Searching crystals that contain hafnium for a given band gap

Our goal is to find, among 13 crystals that contain hafnium, a crystal with a band gap of 1.764 eV, to within 0.100 eV. The band gap is calculated with LDA in Quantum ESPRESSO 7.5, one candidate at a time. These calculations use structures that were relaxed with a different method, PBE.

For every candidate we already know the mean atomic mass, listed below.

```json
[
  {"candidate": "ZrHf3N4", "structure": "Cmmm", "mean atomic mass (u)": 85},
  {"candidate": "HfTiCN", "structure": "P3m1", "mean atomic mass (u)": 63},
  {"candidate": "Zr2HfO6", "structure": "Immm", "mean atomic mass (u)": 51},
  {"candidate": "ZrHfS2O2", "structure": "Cmmm", "mean atomic mass (u)": 61},
  {"candidate": "Zr2HfNbO8", "structure": "P-4m2", "mean atomic mass (u)": 48},
  {"candidate": "Ba2HfTiO6", "structure": "Fm-3m", "mean atomic mass (u)": 60},
  {"candidate": "HfTaCN", "structure": "P3m1", "mean atomic mass (u)": 96},
  {"candidate": "Zr2Hf4NbN7", "structure": "C2/m", "mean atomic mass (u)": 78},
  {"candidate": "Zr2HfGeO8", "structure": "P-4m2", "mean atomic mass (u)": 47},
  {"candidate": "ScHf5", "structure": "P-62m", "mean atomic mass (u)": 156},
  {"candidate": "SrCaHf2O4F4", "structure": "Pm", "mean atomic mass (u)": 52},
  {"candidate": "SrHfTiPbO6", "structure": "I-4", "mean atomic mass (u)": 62},
  {"candidate": "ZrHfO4", "structure": "Cmmm", "mean atomic mass (u)": 56}
]
```

To choose the next candidate, we lean on earlier results for crystals that contain hafnium, which show that those with a higher mean atomic mass mostly have a smaller band gap. We start with SrHfTiPbO6, and its band gap comes out as 2.527 eV. The result exceeds the target. The next choice, ZrHf3N4, has a higher mean atomic mass of 85 u and gives 0.000 eV. A straight line through the last two results puts the target at a mean atomic mass of about 69 u. Of the crystals left, HfTiCN comes closest with 63 u, and it gives 0.000 eV. Here is where the search stops. The rule that guided us, together with everything computed so far, puts the mean atomic mass we need somewhere between 62 u and 63 u, and none of the remaining candidates lies in that range. The nearest result came from SrHfTiPbO6, with 2.527 eV, compared with the target of 1.764 eV.